## Finding the strain along [1-100] under uniaxial stress that gives SiC (R3m) a chosen uniaxial stress

The task is to find the strain along [1-100] under uniaxial stress at which SiC (R3m) has a uniaxial stress of -7.4 GPa, give or take 0.7 GPa. We use PBE in Quantum ESPRESSO and try one setting after another. Only -1.5, -0.75, +0.75 and +1.5 % are available as settings for the runs, and any answer must be chosen from among them.

To get started, we calculate at -0.75 % and obtain -3.5 GPa.

Since the result so far is too high and since more stretching needs more tensile stress, the sensible next step is -1.5 %. Running it gives -7.0 GPa.

That result is close enough to the target, -7.4 GPa, and the search ends after two runs.